Calculations with r2SCAN in VASP 6.6.1 are used to identify which of 14 point defects in crystals that contain antimony has a defect formation energy of 2.6 eV, to within 0.2 eV. They are done one candidate at a time.

For each candidate, the maximum shift of a host atom has already been calculated. These values are collected in the following table.

| candidate | crystal structure | defect | max. shift of a host atom (Å) |
|---|---|---|---|
| Al2GaInSb4 | I-42m | Ga-on-Al antisite, cell of 32 atoms | 0.010 |
| Ga3Sb2As | I-4m2 | Sb-on-Ga antisite (next to 4 Sb), cell of 30 atoms | 0.265 |
| GaInSb2 | R3m | Sb interstitial, cell of 29 atoms | 1.518 |
| La2MnSb4 | P-4m2 | Sb vacancy (site 2 of 3), cell of 27 atoms | 0.059 |
| AlBSb2 | R3m | B-on-Al antisite, cell of 28 atoms | 0.282 |
| Ga2SbAs | P3m1 | Ga interstitial, cell of 37 atoms | 0.133 |
| Ge2Sb2Se5 | – | Se vacancy (next to 3 Ge and 3 Sb), sheet, cell of 35 atoms | 0.325 |
| Al3GaSb3As | R3m | Al-on-As antisite, cell of 32 atoms | 0.092 |
| MgSb2O6 | P4_2/mnm | O vacancy (site 1 of 2), cell of 35 atoms | 0.226 |
| K2Sb4S7 | C2/c | S vacancy (site 1 of 4), cell of 25 atoms | 0.565 |
| AlGaIn2Sb4 | P-4m2 | In-on-Ga antisite, cell of 32 atoms | 0.126 |
| AlGaInSb3 | P3m1 | Al-on-Ga antisite, cell of 24 atoms | 0.009 |
| In2SbAs | P3m1 | Sb-on-As antisite, cell of 36 atoms | 0.143 |
| Al4Sb3As | I-42m | Sb vacancy (site 2 of 2), cell of 31 atoms | 0.368 |

In earlier results for point defects in crystals that contain antimony, the maximum shift of a host atom and the defect formation energy mostly rise together: a larger maximum shift of a host atom goes with a higher defect formation energy. This is used to select the next candidate.

For the Se vacancy in Ge2Sb2Se5, taken first, the result is 2.0 eV. This is too low, so a crystal with a larger maximum shift of a host atom is chosen next: the S vacancy in K2Sb4S7, with a maximum shift of a host atom of 0.565 Å. It gives 1.6 eV. This departs from the rule of thumb: the S vacancy in K2Sb4S7 lies further from the target. The maximum shift of a host atom is thus not the only factor, and the search proceeds. Since the value lies below the target, the Sb interstitial in GaInSb2 follows, with its larger maximum shift of a host atom of 1.518 Å. It yields 2.6 eV. This crystal is therefore the one that was sought, and the search ends here.